Calculations with rigid-ion Morse, run in LAMMPS, were set up to find the biaxial strain in the (001) plane at which the volume per atom of SnO2 (rutile) reached 11.271 Å³, give or take 0.030 Å³. Only a fixed set of settings was available for the simulations: -4.5, -3, -1.5 and 0 %.

The first run, at 0 %, gave 11.966 Å³. The value so far was too high. Since stretching a crystal usually gives it more volume, the next run used −3 %, which gave 11.494 Å³.

Fitting a straight line to the last two runs gave an estimate of about −4.4 %. The closest available setting was −4.5 %, and it yielded 11.271 Å³. The value was within the tolerance of the target, which ended the search after three runs.

The following table gathers the runs described so far, from first to last.

| strain (%) | volume per atom (Å³) |
|---|---|
| 0 | 11.966 |
| −3 | 11.494 |
| −4.5 | 11.271 |